A screen of crystals of space group C2/m for a target density

Our target is a density of 7.133 g/cm³, within 0.100 g/cm³, among 10 crystals of space group C2/m. Candidates are calculated one at a time with r2SCAN in the unnamed plane-wave code. Below, the candidates are listed together with their known mean atomic mass.

```
candidate	mean atomic mass (u)
Sc4Ga3N7	34.8
SrCa5	48.0
GaInSb2	107.0
ZrNbO4	41.4
Sr2Sb2S3O2	60.8
Ba2LaTaO6	69.1
Pb2TeSe	155.2
YSc2N3	36.8
YSc8AlGa2N12	32.6
CsAg3S2	86.8
```

In earlier results for crystals of space group C2/m, candidates with a higher mean atomic mass mostly also had a higher density, so we let the mean atomic mass steer the search.

The first candidate is Sc4Ga3N7, with a density of 5.458 g/cm³.

To bring the result up, we pick a crystal with a higher mean atomic mass, namely Ba2LaTaO6 (69.1 u), and obtain 7.083 g/cm³.

The result falls within the tolerance, so this is the crystal the search was after.